**Matching a required formation energy within a set of crystals of space group C2**

This record covers a search among 12 crystals of space group C2 for a formation energy of -0.916 eV/atom within 0.100 eV/atom. The formation energy of each candidate was calculated individually, using PBE in the unnamed plane-wave code. Earlier calculations had given the following values of mean nearest-neighbour distance for the candidates.

```
candidate     mean nearest-neighbour distance (Å)
NaLi3Al4O8                                  1.843
YSc2Al2GaN6                                 2.102
Si2Ge3Sn6Pb                                 2.674
Ga2AsP                                      2.417
ScInSi2O7                                   1.728
ZnHg2S3                                     2.376
AlInHgTe2Se2                                2.580
ScGaSi2O7                                   1.713
ScAlSi2O7                                   1.705
YSc4GaN6                                    2.227
Ta4As3P                                     2.584
Nb5O12                                      1.864
```

Among crystals of space group C2, earlier data showed mean nearest-neighbour distance and formation energy mostly rising together: a larger mean nearest-neighbour distance usually meant a higher formation energy. Candidates were picked accordingly.

The search started with ScGaSi2O7, which gave -2.706 eV/atom.

Too low. The next candidate, ZnHg2S3, had a larger mean nearest-neighbour distance (2.376 Å) and gave -0.318 eV/atom.

By linear estimate, the target corresponded to a mean nearest-neighbour distance of about 2.210 Å. YSc4GaN6 was the closest remaining match at 2.227 Å and gave -1.467 eV/atom.

Result: no crystal found. The rule used for the search, together with the results obtained, indicated a mean nearest-neighbour distance between 2.227 Å and 2.376 Å. None of the candidates not yet tried lay within those limits. The closest was YSc4GaN6, at -1.467 eV/atom. In total, three runs were made.